## Bulk modulus of crystals that contain magnesium: screening for a target value

Task: among 9 crystals that contain magnesium, find one with a bulk modulus of 102.85 GPa ± 6.00 GPa. Candidates are calculated one by one with SevenNet-0 in SevenNet. From earlier calculations, the mean nearest-neighbour distance is available for every candidate. These values are tabulated below.

```
candidate,structure,mean nearest-neighbour distance (Å)
Mg2ZrTiO6,P4/mmm,2.09
Mg4Te2SeS,Pm,2.59
MgFeGe,P-62m,2.54
MgCuBi,half-Heusler,2.80
MgHfB4,Pmmm,2.02
MgAlInO4,R3m,1.96
MgAl4CuO8,F-43m,1.94
Mg2Sb,antifluorite,2.98
CaYbMg4Bi4,C2/m,3.02
```

The selection was guided by earlier results for crystals that contain magnesium, according to which those with a larger mean nearest-neighbour distance mostly have a lower bulk modulus.

For Mg2ZrTiO6, taken first, the bulk modulus is found to be 174.76 GPa. Above target, hence a candidate with a larger mean nearest-neighbour distance: Mg4Te2SeS (mean nearest-neighbour distance 2.59 Å) gives 39.54 GPa. To raise the value, MgFeGe is calculated (mean nearest-neighbour distance 2.54 Å, smaller): 85.90 GPa. Closest result so far: 85.90 GPa, for MgFeGe. By the guiding rule and the computed values, the wanted mean nearest-neighbour distance should fall between 2.09 Å and 2.54 Å. No untried candidate is found there, so the search toward 102.85 GPa is closed after three runs.